Searching crystals that contain sodium for a target minimum direct gap

Using PBE in VASP, the minimum direct gap was computed candidate by candidate to find, among 12 crystals that contain sodium, one at 2.51 eV within 0.08 eV. The following table lists the candidates together with their formation energy, taken from earlier calculations.

| candidate | formation energy (eV/atom) |
|---|---|
| NaNbN2 (R-3m) | -0.81 |
| NaPb2IO6 (Fm-3m) | -0.95 |
| NaLi7O4 (R-3m) | -1.51 |
| Na3SbSe3 (P2_13) | -0.84 |
| NaLaHf2O6 (Fm-3m) | -3.19 |
| NaLiTa2Se6 (R3) | -0.73 |
| NaLiNb2O4 (P-3m1) | -2.34 |
| NaAgPdH4 (I-4m2) | -0.02 |
| NaGe2BiP4 (I-4) | 0.02 |
| Na2ZnSe2 (Ibam) | -0.94 |
| Na2Si2O5 (Ccc2) | -2.52 |
| NaAlAsI (Fmmm) | -0.50 |

Previous results on crystals that contain sodium showed the formation energy and the minimum direct gap mostly moving in opposite directions, those with a higher formation energy having a smaller minimum direct gap. This guided the search.

The search started with Na3SbSe3 and obtained 2.07 eV.

Since the value fell short of the target, the next candidate was chosen with a lower formation energy. The calculation for NaLi7O4 (-1.51 eV/atom) yielded 2.51 eV.

The search among crystals ended here, as this candidate matched the target within the tolerance.